**A search among crystals with the cubic Laves structure for a chosen Sommerfeld coefficient**

Calculations with PBEsol+DMFT in w2dynamics were made one candidate at a time to find which of 8 crystals with the cubic Laves structure had a Sommerfeld coefficient of 4.02 mJ/(K²·mol of atoms), with a tolerance of 0.30 mJ/(K²·mol of atoms). All structures used here had first been relaxed with PBEsol. The DMFT results are for the paramagnetic state at 600 K.

Values of the maximum instantaneous d-shell moment, known for each candidate from earlier work, are given in the table below.

| candidate | max. instantaneous moment of a d shell (μB) |
|---|---|
| HfFe2 | 1.93 |
| YNi2 | 1.02 |
| YCo2 | 1.48 |
| TaV2 | 1.86 |
| HfMo2 | 1.76 |
| YFe2 | 2.09 |
| TaCo2 | 1.48 |
| NbCo2 | 1.75 |

In choosing among the candidates, use was made of earlier results for crystals with the cubic Laves structure: those with a larger maximum instantaneous d-shell moment had mostly shown a larger Sommerfeld coefficient. Starting with NbCo2, the calculation gave 4.35 mJ/(K²·mol of atoms). Since the result was too high, the search moved to YCo2, a crystal with a smaller maximum instantaneous d-shell moment of 1.48 μB. Its value was 3.93 mJ/(K²·mol of atoms). This crystal matched the target, and the search was complete after two runs.